### Search for the pressure at which BaF2 (fluorite) reaches a given shortest interatomic distance

Task: find the pressure at which the shortest interatomic distance of BaF2 (fluorite) reaches 2.555 Å, within 0.020 Å. Each run calculates the shortest interatomic distance with PBE in the unnamed plane-wave code. Calculations can be run at -2, -1, 0, 3, 7, 15, 50, 75 and 100 GPa and at no other settings.

Run 1 at 0 GPa: 2.705 Å.
The current value is too high. Since pressure usually brings the atoms closer together, the next run uses 15 GPa, which gives 2.547 Å.
With this result inside the tolerance, the search for 2.555 Å is complete.